## Looking through crystals that contain sulfur for a target maximum lasting d-shell moment

The question was which of 12 crystals that contain sulfur comes to a maximum lasting d-shell moment of 3.801 μB, within 0.200 μB. I calculated the maximum lasting d-shell moment one candidate at a time with PBEsol+DMFT in w2dynamics. The crystal structures themselves had been relaxed beforehand with rVV10. DMFT describes the paramagnet at 600 K. Earlier calculations give the maximum instantaneous d-shell moment for every candidate, and I have collected these in the following table.

```
candidate	max. instantaneous moment of a d shell (μB)
HfVSe2S2 (P3m1)	1.99
TiS2 (Cm)	1.45
Ga2CuS4 (P-3m1)	0.53
VPt2S6 (C2/m)	1.93
CrGa2S4 (P-3m1)	4.00
CrCoCuS4 (P222)	1.91
ZnCoS2 (P-4m2)	2.84
CrCo2S4 (P-42m)	1.94
Pt2MoS6 (C2/m)	2.22
TiVS4 (P-3m1)	1.87
MnGa2S4 (P-3m1)	4.57
NbPt2S6 (C2/m)	1.69
```

Among crystals that contain sulfur, a larger maximum instantaneous d-shell moment has mostly gone with a larger maximum lasting d-shell moment in earlier results, which helped decide which candidate to try.

For TiVS4, the first one I calculated, the result was 0.628 μB. To bring the value up, the next candidate needed a larger maximum instantaneous d-shell moment, so I took CrGa2S4 (4.00 μB), which gave 3.877 μB. This time the result was 3.877 μB for CrGa2S4, close enough to 3.801 μB, and two runs had been enough.